## Search for the pressure that gives SiO2 (rutile) the wanted lattice parameter c

For SiO2 (rutile), the pressure was sought at which the calculated lattice parameter c equals 2.6847 Å within 0.0007 Å. All runs used PBEsol in GPAW 26.7.0. At 0, 2.5, 5 and 7.5 GPa, and at no other setting, runs could be performed.

Starting at 0 GPa, the calculation yields 2.6933 Å. Because pressure usually shortens the lattice parameters, a result that is too high points to 2.5 GPa as the next setting. That run gives 2.6888 Å. The linear estimate based on the last two runs is about 4.8 GPa. Running at the nearest available setting, 5 GPa, yields 2.6844 Å. The result meets the target of 2.6847 Å within the tolerance, which ends the search.